One candidate at a time, PBEsol calculations in Quantum ESPRESSO give the Fermi velocity of 8 crystals of the CdI2 type that contain cobalt, with the aim of reaching 3.1 ×10⁵ m/s within 0.1 ×10⁵ m/s. For every candidate, the mean atomic mass is known in advance. The values are as follows.

| candidate | mean atomic mass (u) |
|---|---|
| CoIr2 | 147.79 |
| Co2Cu | 60.47 |
| FeCo2 | 57.90 |
| CoAg2 | 91.56 |
| Co2Ru | 72.98 |
| MnCo2 | 57.60 |
| Co2Ni | 58.85 |
| CoCu2 | 62.01 |

The search is guided by earlier results for crystals of the CdI2 type that contain cobalt, in which those with a higher mean atomic mass mostly also have a higher Fermi velocity.

CoCu2 is calculated first. Its Fermi velocity is 3.9 ×10⁵ m/s. This is above the target, and MnCo2 is chosen next for its lower mean atomic mass of 57.60 u. It yields 2.9 ×10⁵ m/s. With the value too low, a candidate with a higher mean atomic mass follows. Co2Cu, whose mean atomic mass is 60.47 u, gives 4.0 ×10⁵ m/s. This is too high, so a crystal with a lower mean atomic mass is next: FeCo2, whose mean atomic mass is 57.90 u. It gives 3.1 ×10⁵ m/s. The search ends here, as this crystal is the one that was looked for.